The task is to find, among 16 crystals that contain nitrogen, a crystal with a transverse speed of sound of 2.01 km/s. The tolerance is 0.08 km/s. The calculations use PET-MAD-S 1.6 in UPET 0.3.1, one candidate at a time.

The following table lists the volume per atom of the candidates. Each value is taken from earlier calculations.

| candidate | structure | volume per atom (Å³) |
|---|---|---|
| Hf3CN2 | P-3m1 | 11.96 |
| Zr6CN3 | R3 | 14.71 |
| ZrHf3Si2N2 | Pm | 14.90 |
| ThBrN | P4/nmm | 21.82 |
| Zr5HfN4 | Pm | 14.67 |
| ZrMo3N4 | P2/m | 10.56 |
| Mg4HfN4 | P-43m | 12.95 |
| ZrHfTi2N4 | I-4m2 | 10.81 |
| ZrWMo2N4 | P2/m | 10.57 |
| ZrHfVN3 | P-3m1 | 10.84 |
| Ta3NbN5 | Cm | 11.24 |
| Nb4CN2 | I-4m2 | 12.25 |
| NaSnN | P6_3mc | 17.61 |
| Zr3Hf2N5 | R-3m | 11.96 |
| In6SbAs3N2 | P3m1 | 24.61 |
| WN | wurtzite | 11.84 |

Among crystals that contain nitrogen, a larger volume per atom mostly goes with a lower transverse speed of sound. Earlier results show this. We use it to choose the next candidate.

1. ZrHf3Si2N2 is the first candidate. It gives a transverse speed of sound of 2.96 km/s.
2. This result is too high. A crystal with a larger volume per atom is tried next. That is ThBrN, with a volume per atom of 21.82 Å³. It gives 2.17 km/s.
3. Drawing a straight line through the two latest results gives a volume per atom of about 23.22 Å³. The nearest candidate left is In6SbAs3N2, with a volume per atom of 24.61 Å³. Its result is 2.04 km/s.

The result lies within the tolerance. So this is the crystal sought.